## Matching a set minimum direct gap within crystals of two elements

This entry identifies which of 11 crystals of two elements has a minimum direct gap of 1.6 eV, within 0.2 eV. It calculates the minimum direct gap for one candidate at a time with GLLB-SC in GPAW 26.7.0. The calculations use crystal structures relaxed beforehand with another method, HSE06. Each candidate comes with a known mean atomic mass, given below.

```json
[
  {"candidate": "AlN (wurtzite)", "mean atomic mass (u)": 20},
  {"candidate": "TiO2 (Pnma)", "mean atomic mass (u)": 27},
  {"candidate": "Au2S (Pn-3m)", "mean atomic mass (u)": 142},
  {"candidate": "PbTe (rock salt)", "mean atomic mass (u)": 167},
  {"candidate": "SiGe (P3m1)", "mean atomic mass (u)": 50},
  {"candidate": "CaF2 (fluorite)", "mean atomic mass (u)": 26},
  {"candidate": "Nb2O5 (C2/m)", "mean atomic mass (u)": 38},
  {"candidate": "SiC (P3m1)", "mean atomic mass (u)": 20},
  {"candidate": "Ga2Se3 (Cc)", "mean atomic mass (u)": 75},
  {"candidate": "Ge3N4 (P6_3/m)", "mean atomic mass (u)": 39},
  {"candidate": "HgTe (P3_221)", "mean atomic mass (u)": 164}
]
```

Earlier results for crystals of two elements show that those with a higher mean atomic mass mostly have a smaller minimum direct gap. This guides the choice of candidates.

The first candidate is TiO2. Its minimum direct gap is 4.8 eV. Too high. A candidate with a higher mean atomic mass follows, namely Ga2Se3 at 75 u, and yields 2.3 eV. That is too high, so the next candidate has a higher mean atomic mass: Au2S, with a mean atomic mass of 142 u. It gives 3.4 eV. Against the rule of thumb, Au2S lands further from the target. The mean atomic mass is not all that counts. Since the value lies above the target, the search picks PbTe, whose mean atomic mass of 167 u is higher. It gives 1.5 eV. The crystal therefore fits the target, which ends the search.